The aim is to find, among 11 crystals that contain zirconium, one whose formation energy is −2.453 eV/atom within 0.080 eV/atom. Candidates are done one at a time, with PBE in CP2K.

The candidates and their known mean atomic mass are as follows:

```json
[
  {"candidate": "Sr2Zr2Te3O3 (Pmmm)", "mean atomic mass (u)": 78.8},
  {"candidate": "Sr2ZrSnO6 (P4/mbm)", "mean atomic mass (u)": 48.1},
  {"candidate": "MgZrAs2 (R-3m)", "mean atomic mass (u)": 66.3},
  {"candidate": "ZrHfSO3 (Amm2)", "mean atomic mass (u)": 58.3},
  {"candidate": "Sc2ZrPbO6 (Pmn2_1)", "mean atomic mass (u)": 48.4},
  {"candidate": "Ba3ZrTi2O9 (Pmm2)", "mean atomic mass (u)": 49.5},
  {"candidate": "ZrHfTi2Pb4O12 (Imm2)", "mean atomic mass (u)": 69.3},
  {"candidate": "ZrCoP (half-Heusler)", "mean atomic mass (u)": 60.4},
  {"candidate": "ZrSO (P2_13)", "mean atomic mass (u)": 46.4},
  {"candidate": "ZrTaN2 (P4/mmm)", "mean atomic mass (u)": 75.0},
  {"candidate": "Ba3ZrSn2O9 (Cmmm)", "mean atomic mass (u)": 59.0}
]
```

The candidates are crystals that contain zirconium. In earlier results for such crystals, a higher mean atomic mass mostly went with a higher formation energy. This rule guides the search. Ba3ZrTi2O9 goes first and gives −3.158 eV/atom. The result is below the target, so a crystal with a higher mean atomic mass comes next. This is Ba3ZrSn2O9, with 59.0 u. Its result is −2.495 eV/atom. This is the crystal that was sought. The search ends.